Search among crystals of space group Pm-3m for a given Debye temperature

Search among 8 crystals of space group Pm-3m for a Debye temperature of 852.69 K, within 30.00 K. Each candidate is calculated separately with r2SCAN, using VASP 6.6.1.

The following table lists the volume per atom of each candidate, known from earlier calculations.

| candidate | volume per atom (Å³) |
|---|---|
| Ca3GeN | 22.146 |
| Zr3TiN4 | 11.546 |
| Ca3SnSe4 | 26.538 |
| NiIr3Si8 | 14.662 |
| Ba3GeO | 30.968 |
| Pt4SeS3 | 16.412 |
| ZrV3C4 | 10.034 |
| NbV3C4 | 9.614 |

For crystals of space group Pm-3m, earlier results indicate that the Debye temperature is mostly lower where the volume per atom is larger. The choice of candidates follows this trend.

We start with Ba3GeO. The result is 239.31 K.

The last result is too low, so the next candidate has a smaller volume per atom: NiIr3Si8, with 14.662 Å³. It gives 324.79 K.

Since the value is below the target, we move to a smaller volume per atom and take NbV3C4, whose volume per atom is 9.614 Å³. The result is 918.43 K.

Fitting a straight line to the last two results gives a volume per atom of roughly 10.173 Å³. Of those left, ZrV3C4 (10.034 Å³) is nearest, and its value is 867.89 K.

With 867.89 K, ZrV3C4 fulfils the condition after four runs.